The search concerns 9 crystals that contain oxygen, of which one with a mean nearest-neighbour distance of 2.242 Å (within 0.009 Å) is wanted. Each mean nearest-neighbour distance is calculated separately with SevenNet-0 in SevenNet 0.13.0. The table below gives the mean atomic mass, which is known beforehand for each candidate.

```
candidate,structure,mean atomic mass (u)
HfSi2O6,C2,37
ScPb2BiO6,P4/mmm,76
Ru3PbO8,Cmmm,53
BaTi2SnO6,P4/mmm,45
LuYO3,R-3c,62
Lu2ScAlO6,P4/mmm,52
HfTaSnO6,Imm2,64
CdAl2O4,Cmcm,33
ZrHf2SnO8,Amm2,58
```

It is known from earlier results for crystals that contain oxygen that the mean nearest-neighbour distance is mostly larger when the mean atomic mass is higher. The search is directed accordingly.

A mean nearest-neighbour distance of 2.169 Å is obtained for the first candidate, HfTaSnO6.

The value lies below the target. The next candidate, ScPb2BiO6, has a higher mean atomic mass (76 u) and yields 2.237 Å.

The crystal sought is thus found after two runs.